Finding a target shear modulus among crystals of three elements

This search goes through 10 crystals of three elements until one reaches a shear modulus of 32.64 GPa within 5.00 GPa. Calculations use PET-MAD-S 1.6 in UPET, one candidate at a time. Previous calculations provide the mean nearest-neighbour distance of every candidate, as listed below.

```
candidate,mean nearest-neighbour distance (Å)
TiNbC2 (P4/mmm),2.209
Ti4SiC3 (P6_3/mmc),2.188
LiCdAg2 (P4/mmm),2.767
Zn5Te4S (R3m),2.550
BaLaMg4 (F-43m),3.370
Si2Sn3C3 (P3m1),2.171
HfNF (half-Heusler),2.224
GeSn2Pb (Pmm2),2.756
Zr3Hf5Si8 (Pm),2.568
Mg2CdBi2 (P-3m1),2.983
```

Among crystals of three elements, a larger mean nearest-neighbour distance has mostly gone with a lower shear modulus in earlier results. The search uses this to pick candidates.

The first candidate is Mg2CdBi2, with a shear modulus of 6.87 GPa.

Too low. The next candidate, GeSn2Pb, has a smaller mean nearest-neighbour distance of 2.756 Å and gives 17.79 GPa.

A straight line through the two latest results suggests a mean nearest-neighbour distance of about 2.447 Å. The next run is for Zn5Te4S, at 2.550 Å, and gives 25.60 GPa.

Joining the last two results by a straight line gives a mean nearest-neighbour distance of about 2.364 Å. HfNF, with 2.224 Å, is nearest among those left and yields 75.17 GPa.

No untried candidate has a mean nearest-neighbour distance between 2.224 Å and 2.550 Å, which is where the results and the search rule place the wanted crystal. The search therefore stops after four runs. Of all results, the one for Zn5Te4S came closest, at 25.60 GPa.